For LiIn2BiSe2 (I-4m2), I need the share of Se replaced by S that brings the longitudinal speed of sound to 2.942 km/s, within 0.008 km/s. The runs use PET-OMAD-S in UPET 0.3.1. My choice is limited to 0, 25, 50, 75 and 100 %.

The first run, at 50 %, gives 2.963 km/s. The value is too high, and one run gives no direction. Second run at 0 %: 2.829 km/s. The target lies between the results at 0 % and 50 %, so I try 25 %. It gives 2.944 km/s. This result is within the tolerance, so no further runs are needed.